Calculations with PBEsol in Quantum ESPRESSO were used to determine the strain along [001] under uniaxial stress at which the volume per atom of SnSe2O6 (Pa-3) reaches 15.55 Å³, within 0.01 Å³. No settings other than -1.5, -0.75, 0, +0.75 and +1.5 % were considered in the calculations.

At 0 %, the first run yields 15.52 Å³.

The next run used +0.75 %, which gave 15.55 Å³. This setting was chosen on the side indicated by physics, since stretching a crystal usually gives it more volume and the preceding value was too low.

This value lies within the tolerance, so the search was concluded after two runs.